Runs with r2SCAN in the unnamed plane-wave code determine at which share of Cl replaced by Br the refractive index of AgCl (rock salt) equals 2.25, within 0.01. For this question, the workflow performs runs at 0, 25, 50, 75 and 100 % and at no intermediate setting.

Starting at 0 %, the calculation gives 2.13.

An extreme setting gives the first value, and that value is too low. The search therefore continues on the one remaining side with 50 %, which returns 2.21.

A linear estimate from the last two runs puts the target near 75 %. We run at 75 %, the closest available setting, and obtain 2.25.

This lies within the tolerance of the target, so the search ends here.